# ThHg2 (P6_3/mmc): density of states near the Fermi level controlled by biaxial strain in the (10-10) plane

The question is which biaxial strain in the (10-10) plane gives ThHg2 (P6_3/mmc) a density of states near the Fermi level of 0.620 states/eV per atom, allowing 0.010 states/eV per atom. It is settled by optB88-vdW calculations in VASP 6.6.1. The geometries used here come from an earlier relaxation with r2SCAN. Of all possible settings, only -3.6, -2.4, -1.2 and 0 % are covered by calculations.

The first run, at -2.4 %, gives 0.546 states/eV per atom. Since one run cannot show the direction, a second is made at 0 % after this low value. It returns 0.427 states/eV per atom.

A straight line through the last two runs reaches the target at about -3.9 %. The nearest available setting is -3.6 %, which gives 0.620 states/eV per atom. That result meets the target of 0.620 states/eV per atom within the tolerance, so no further runs are needed.